# WMoSe3S (P3m1): determination of the biaxial strain in the (0001) plane that yields a target mean nearest-neighbour distance

This section describes a search for the biaxial strain in the (0001) plane that brings the mean nearest-neighbour distance of WMoSe3S (P3m1) to 2.503 Å, with a tolerance of 0.001 Å. All runs use GFN1-xTB in tblite 0.8.0. Calculations can be performed only at -2.25, -1.5, -0.75 and 0 %.

The initial setting is 0 %, for which the calculation gives 2.510 Å. The next setting is -0.75 %, since the value so far is too high and stretching a crystal usually moves its atoms apart. The run with -0.75 % returns 2.505 Å. The last step went in the right direction but not far enough, so the next run is made further on, at -1.5 %. It gives 2.500 Å. The search ends without a match. Between -1.5 % and -0.75 %, which are neighbours among the available settings, the target of 2.503 Å is crossed, yet both results fall outside the tolerance. -0.75 % comes closest, giving 2.505 Å. Linear interpolation places the target at about -1.05 %.